Finding the biaxial strain in the (001) plane that gives La2Mn3Ir3Ge4 (P2/m) the wanted in-plane stress

At which biaxial strain in the (001) plane does La2Mn3Ir3Ge4 (P2/m) have an in-plane stress of 2.1 GPa? We accept a deviation of 0.4 GPa. The calculations use PBEsol in the unnamed code. You can run the calculation at -1.5, -0.75, +0.75 and +1.5 %, but at no other setting.

The search starts at -1.5 %, with a result of -4.5 GPa.

So far the result is too low. We use a known fact here: more stretching needs more tensile stress. This points to -0.75 %, which gives -2.1 GPa.

We draw a straight line through the last two results. It meets the target at about +0.56 %. We run at +0.75 %, the closest setting we have, and get 1.9 GPa.

This lies within the tolerance. The search took three runs.

The table below lists all runs in the order in which they were made.

| strain (%) | in-plane stress (GPa) |
|---|---|
| -1.5 | -4.5 |
| -0.75 | -2.1 |
| 0.75 | 1.9 |